We are looking for a crystal among 10 crystals of space group I4/mmm that contain chlorine whose shear modulus is 7 GPa, to within 1 GPa. Each candidate is calculated with PBEsol in VASP 6.6.1, one after the other.

For each candidate, the mean nearest-neighbour distance is known from previous calculations, as listed below.

| candidate | mean nearest-neighbour distance (Å) |
|---|---|
| Ba3In2Cl2O5 | 2.440 |
| Li3Cl2F | 2.110 |
| Cs2InAgBr2Cl4 | 2.811 |
| Cs2SnBr2Cl4 | 2.769 |
| K2Na2HCl3 | 2.777 |
| Li3BrCl2 | 2.506 |
| K2CdCl4 | 2.703 |
| Bi2Cl5F | 2.528 |
| CsAuCl3 | 2.592 |
| K3BrCl2 | 3.130 |

For crystals of space group I4/mmm that contain chlorine, previous results suggest that the mean nearest-neighbour distance and the shear modulus tend to move in opposite directions: a larger mean nearest-neighbour distance mostly means a lower shear modulus. The search makes use of this.

We started with K2CdCl4, which gives 9 GPa.

That is too high, so the next candidate should have a larger mean nearest-neighbour distance. We chose Cs2SnBr2Cl4, whose mean nearest-neighbour distance is 2.769 Å, and it gives 6 GPa.

With this value inside the tolerance, the search is complete and this crystal is the answer.